# Searching over biaxial strain in the (001) plane for a target in-plane stress in Si2GeO6 (C2)

For Si2GeO6 (C2) I wanted the biaxial strain in the (001) plane at which the in-plane stress reaches 0.726 GPa, within 0.200 GPa. I searched for it with rigid-ion Morse calculations in LAMMPS. The available settings are -2, -1, +1 and +2 %. No runs are possible between or beyond these values.

I started at +2 %, which gave 1.426 GPa.

At this point the result was too high. It is known that more stretching needs more tensile stress, and that told me which side to search on. The next setting was -1 %, with a result of -0.760 GPa.

A straight line through the last two runs reaches the target at about +1.0 %. The nearest setting available is +1 %, and it gave 0.749 GPa.

Since this lies within the tolerance, no further runs were needed. The search took three runs in total.